The pressure at which As4SeO (Pc) reaches a set volume per atom

At which pressure does the volume per atom of As4SeO (Pc) come to 19.1 Å³, within 0.1 Å³? The search answers this with rev-vdW-DF2 calculations in VASP. Calculations are available only at 0, 1, 2, 3 and 4 GPa.

Run 1 is at 0 GPa and gives 20.4 Å³. A result that is too high calls for a change of setting. The change is chosen because pressure lowers the volume per atom. 2 GPa is taken next. It yields 19.4 Å³. By a straight line through the last two results, the target lies at about 2.6 GPa. Of the available settings, 3 GPa is nearest. It yields 19.0 Å³. This is within the tolerance. The search ends here.